### Search for a target minimum direct gap among crystals that contain molybdenum

Calculations with LDA in Quantum ESPRESSO 7.5 are used to find which of 9 crystals that contain molybdenum has a minimum direct gap of 0.835 eV to within 0.020 eV, treating one candidate at a time. The underlying structures are those obtained from an earlier relaxation with rVV10. The candidates are listed below together with their mean atomic mass, which is known in advance.

| candidate | mean atomic mass (u) |
|---|---|
| MoSe2 (P6_3/mmc) | 84.63 |
| MoTe2 (R3m) | 117.05 |
| MoS2 (P6_3/mmc) | 53.36 |
| WMo3S8 (P-6m2) | 60.68 |
| WMoSeS3 (P3m1) | 75.82 |
| WMoTe2S2 (P3m1) | 99.85 |
| MoTe2 (P6_3/mmc) | 117.05 |
| WMo3Se8 (P-6m2) | 91.95 |
| WMo3Te8 (P-6m2) | 124.37 |

In earlier results for crystals that contain molybdenum, the mean atomic masses and minimum direct gaps mostly move in opposite directions: a higher mean atomic mass goes with a smaller minimum direct gap. The search draws on this. For WMo3Se8, the first candidate, the result is 1.198 eV. The result lies above the target. Moving to a higher mean atomic mass, the next candidate is WMo3Te8 (124.37 u), which gives 0.848 eV. This crystal is therefore the one sought, and the search ends here.